**Search over strain along [11-20] under uniaxial stress for a target band gap of InSe (R3m)**

This section finds the strain along [11-20] under uniaxial stress giving InSe (R3m) a band gap of 0.341 eV, within 0.010 eV, using PBE+D3(BJ) calculations in VASP. The permitted settings are -2, -1, 0, +1 and +2 %. No other values can be requested.

The first run, at 0 %, gives 0.286 eV.

Too low. To find the direction, the next run is made at +2 %, giving 0.163 eV.

A linear estimate based on the last two runs gives −0.9 %. The closest available setting is −1 %. It yields 0.346 eV.

This value meets the target within the tolerance, and the search is finished after three runs.